Using PBEsol in GPAW 26.7.0, we calculate the band gap of 10 crystals of space group P3m1 that contain sulfur one after the other until one reaches 0.54 eV within 0.10 eV. A relaxation with r2SCAN precedes these calculations and fixes the crystal structures.

The table below gives the known mean atomic mass of each candidate.

```
candidate,mean atomic mass (u)
BaTiS3,56.3
Zn2BeS3,39.3
Zn3BeS4,41.7
Hg3TeS2,132.2
Cd4TeSe2S,95.9
Pb4Te2SeS,149.4
NaCu4Se3S,60.7
ZnS,48.7
ZnCd2HgS4,77.4
NaCu4SeS3,50.3
```

The choice of the next candidate follows a trend seen in earlier results for crystals of space group P3m1 that contain sulfur: a higher mean atomic mass mostly comes with a smaller band gap.

We take Cd4TeSe2S first and obtain a band gap of 0.00 eV.

Too low a value calls for a lower mean atomic mass. With 77.4 u, ZnCd2HgS4 fits, and its calculation yields 0.58 eV.

This crystal matches the target 0.54 eV and ends the search after two runs.